Adjustment of the density of CdTe (rock salt) by share of Te replaced by Se

At which share of Te replaced by Se does the density of CdTe (rock salt) come to 7.374 g/cm³, to within 0.010 g/cm³? Calculations with PBEsol in VASP 6.6.1 are used to answer this. Calculations are available only at the following settings: 0, 25, 50, 75 and 100 %.

The search begins at 100 %, where the result is 7.102 g/cm³.

At the extreme setting used first, the value was too low. This leaves only the settings on one side to be tried. The run at 50 % gives 7.223 g/cm³.

The direction of the last step was correct, but its size was too small. Continuing in the same direction, the run at 0 % gives 7.371 g/cm³.

This is close enough to the target of 7.374 g/cm³ to satisfy the tolerance. The search therefore ends, having required three runs.